Selecting from crystals of space group Cm by mean nearest-neighbour distance

Using PBEsol in VASP 6.6.1, we calculate the mean nearest-neighbour distance of 15 crystals of space group Cm one by one until a value of 2.42 Å, within 0.03 Å, is found. Each candidate's mean atomic mass is available beforehand and is shown below.

```
candidate    mean atomic mass (u)
Zn4SnTe4Se                  96.96
GaGeSn2                     94.94
RbKCu6S4                    52.84
NiRh2Te4                   110.70
TaNbP2                      83.95
YGaInN3                     52.58
TaW2Mo2                    148.11
Al3AsP2                     36.30
Ge3Sn2Te4Se                104.47
Ga5In2Sb5N2                 86.79
CrW2MoC4                    70.46
GaB4P5                      26.78
Sc4AsN3                     37.10
Zr3SnO8                     43.36
ZrHfN2O                     62.75
```

In crystals of space group Cm, as earlier results show, those with a higher mean atomic mass mostly also have a larger mean nearest-neighbour distance. The search is directed accordingly.

The first candidate is Zn4SnTe4Se, with a mean nearest-neighbour distance of 2.62 Å. The result lies above the target. Moving to a lower mean atomic mass, we calculate CrW2MoC4 (mean atomic mass 70.46 u) and find 2.13 Å. From the last two results, a linear estimate suggests a mean atomic mass of about 86.14 u. We therefore calculate Ga5In2Sb5N2, whose mean atomic mass of 86.79 u is the closest left, and obtain 2.42 Å. The search thus ends with this crystal, which meets the target within the tolerance.